## The density of crystals that contain titanium: a targeted search

Among 13 crystals that contain titanium, we seek one whose density equals 7.3 g/cm³ within 0.3 g/cm³. The density is computed with PBEsol in SIESTA, for a single candidate per run.

The table below lists the mean atomic mass of each candidate, which is already known.

| candidate | mean atomic mass (u) |
|---|---|
| Ti2Si3C5 (R3m) | 24.00 |
| TiTaW2 (Pmmm) | 149.12 |
| ZrTiSi4 (Amm2) | 41.91 |
| TiPdPt2Si3Ge (Pm) | 87.67 |
| TiSi (CsCl type) | 37.98 |
| Ba2SrHf2TiO9 (Cmmm) | 60.74 |
| Hf3TiN4 (R-3m) | 79.92 |
| Ti3Si3C5 (Cm) | 26.17 |
| TiAlRhRu (P4mm) | 69.71 |
| HfTiO4 (I4_1md) | 48.39 |
| HfTi2NbSi8 (Amm2) | 49.32 |
| TiCo2NiSi2 (Pmc2_1) | 46.77 |
| TiNbC2 (P4/mmm) | 41.20 |

Earlier results for crystals that contain titanium show that those with a higher mean atomic mass mostly have a higher density. This guides the choice of the next candidate. We begin with TiAlRhRu. Result: 8.4 g/cm³. We are above the target and go to a lower mean atomic mass: the calculation for Ba2SrHf2TiO9, with a mean atomic mass of 60.74 u, yields 7.4 g/cm³. This crystal is therefore the one we were looking for, and the search ends after two runs.